Crystals of three elements: looking for a given maximum zone-centre phonon frequency without LO shift

The task is to find which of 15 crystals of three elements has a maximum zone-centre phonon frequency without LO shift of 800.6 cm⁻¹, within 30.0 cm⁻¹. We calculate the maximum zone-centre phonon frequency without LO shift for one candidate at a time with SevenNet-l3i5 in SevenNet 0.13.0. We start from the volume per atom of each candidate, which earlier calculations provide. The table shows the values.

| candidate | volume per atom (Å³) |
|---|---|
| Ti3C2N (I4/mmm) | 10.050 |
| AlCuO2 (P6_3/mmc) | 10.224 |
| ZrTi3S8 (C222) | 20.518 |
| Ti4C3N (Pm-3m) | 10.104 |
| LaAuO3 (cubic perovskite) | 14.351 |
| RbNaSe (half-Heusler) | 36.452 |
| ScNbO4 (P2_1) | 11.306 |
| TaNbC2 (P-3m1) | 11.980 |
| FeCuP (P-62m) | 11.886 |
| Al4GeO8 (C2/m) | 10.209 |
| ZrVN2 (P-3m1) | 10.823 |
| Ga2In3As5 (Imm2) | 27.212 |
| LiZnB2 (P-6m2) | 10.275 |
| HfTaF6 (Fm-3m) | 18.205 |
| Ga3Bi2P (Imm2) | 28.481 |

For crystals of three elements, earlier results suggest that the volume per atom and the maximum zone-centre phonon frequency without LO shift move in opposite directions: a larger volume per atom mostly means a lower maximum zone-centre phonon frequency without LO shift. The choice of candidate follows this rule. First we calculate ZrTi3S8 and get 419.4 cm⁻¹. That is too low, so we move to a crystal with a smaller volume per atom: ScNbO4, at 11.306 Å³. It gives 759.7 cm⁻¹. Fitting a straight line to the last two results gives a volume per atom of about 10.199 Å³. The best match left is Al4GeO8 (10.209 Å³), which comes out at 858.6 cm⁻¹. To bring the result down, we choose ZrVN2, whose volume per atom of 10.823 Å³ is larger. Its result is 543.6 cm⁻¹. To bring the result up, we choose AlCuO2, whose volume per atom of 10.224 Å³ is smaller. Its result is 781.8 cm⁻¹. That matches the target within the tolerance, and the search ends with this crystal.